The aim is to find the strain along [001] under uniaxial stress that brings the uniaxial stress of BaTe (rock salt) to 0.74 GPa, to within 0.20 GPa. Each run is a calculation with PBE in VASP. Calculations are available only at -2.4, -1.2, +1.2 and +2.4 %.

A first run at -1.2 % yields -0.84 GPa.

The value found up to this point is too low. More stretching needs more tensile stress, so the search moves to +2.4 %, where the result is 1.32 GPa.

By a linear estimate from the last two runs, the target lies at about +1.4 %. The closest setting that can be used is +1.2 %, and it gives 0.72 GPa.

The target is reached within the tolerance, and the search finishes here.